Of 12 films with (010) faces that contain nitrogen, we looked for one with an electron affinity of 2.774 eV to within 0.050 eV, calculating the electron affinity with PBE in VASP for one candidate at a time.

From earlier calculations, the candidates had the following values of mean nearest-neighbour distance:

```
candidate	crystal structure	film	mean nearest-neighbour distance (Å)
YSc2N3(010)	Immm	9.4 Å	2.237
Si2GeN4(010)	P2_1/m	7.5 Å	1.715
Sc2AlInN4(010)	C2/m	6.4 Å	2.019
GeSnN2(010)	Ima2	7.8 Å	1.924
Sc3In2N5(010)	Immm	6.9 Å	2.245
Y2Sc3N5(010)	Immm	9.4 Å	2.242
Sc4InN5(010)	Immm	9.1 Å	2.221
HfGeN2O(010)	Cc	9.3 Å	1.825
Sc4AlInN6(010)	Pmmn	14.2 Å	2.118
Sc2BiN3(010)	Immm	4.8 Å	2.140
Ga3AlN4(010)	Cm	8.0 Å	1.889
ZrSiN2O(010)	Cc	11.5 Å	1.728
```

The choice was guided by earlier results for films with (010) faces that contain nitrogen: a larger mean nearest-neighbour distance mostly went with a smaller electron affinity.

First, Ga3AlN4(010) was calculated and gave 3.929 eV.

To bring the value down, we picked YSc2N3(010), with a larger mean nearest-neighbour distance of 2.237 Å, and obtained 3.167 eV.

Too high: the next choice was Sc3In2N5(010), whose mean nearest-neighbour distance was larger at 2.245 Å. The result was 2.793 eV.

It met the target of 2.774 eV, so no further crystals were examined.